Calculations with rSCAN, performed in VASP, are used to locate the pressure at which BN (P6_3/mmc) has a band gap of 3.49 eV, within 0.03 eV. Before these calculations, the structures were relaxed with a different method, rev-vdW-DF2. Within this study, a crystal can be computed at 0, 1.5, 3 and 6 GPa only.

A first calculation at 1.5 GPa yields 3.87 eV. Because the value is above the target and its trend is not yet known, the next run is placed at 6 GPa. It gives 3.47 eV. With this result inside the tolerance, the search is complete after two runs.